### Which pressure gives SrSc2HfO6 (Imm2) the mean nearest-neighbour distance we want?

At which pressure does the mean nearest-neighbour distance of SrSc2HfO6 (Imm2) reach 2.0334 Å, within 0.0020 Å? I answer this with CHGNet 0.3.0 calculations in the chgnet package. Runs are available at 0, 4, 8 and 16 GPa and at no other setting.

I begin with 0 GPa, which yields 2.0764 Å.

With the value too high, I look at what we know: pressure usually brings the atoms closer together. This points me to 8 GPa, and that run gives 2.0539 Å.

Drawing a straight line through the last two results, I expect the target near 15.3 GPa. I run the closest available setting, 16 GPa, and get 2.0322 Å.

That is close enough to 2.0334 Å, and the search ends.